We search among 10 crystals that contain hydrogen for one with a volume per atom of 19.88 Å³ within 0.30 Å³, computing one candidate after the other with vdW-DF-C09 in SIESTA. For each candidate, the mean atomic mass is already known:

| candidate | mean atomic mass (u) |
|---|---|
| CaH2 (fluorite) | 14.03 |
| RbTlH2 (P4/mmm) | 72.97 |
| SrPbH4 (P4/nmm) | 49.81 |
| Cu2PdH2 (I4/mmm) | 47.11 |
| V2CuHO6 (R3) | 26.24 |
| LiH2N (P4_2/ncm) | 5.74 |
| Ca2HN (P-3m1) | 23.79 |
| GaHO2 (R-3m) | 25.68 |
| LiH2N (Pccn) | 5.74 |
| CaH2 (Pnma) | 14.03 |

We let earlier results guide the choice: for crystals that contain hydrogen, the volume per atom is mostly larger where the mean atomic mass is higher.

1. A first calculation for SrPbH4 yields 14.44 Å³.
2. The result falls short of the target. Next comes RbTlH2, whose mean atomic mass is higher at 72.97 u, and it yields 20.08 Å³.

That matches the target 19.88 Å³ within the tolerance, and the search stops at this crystal after two runs.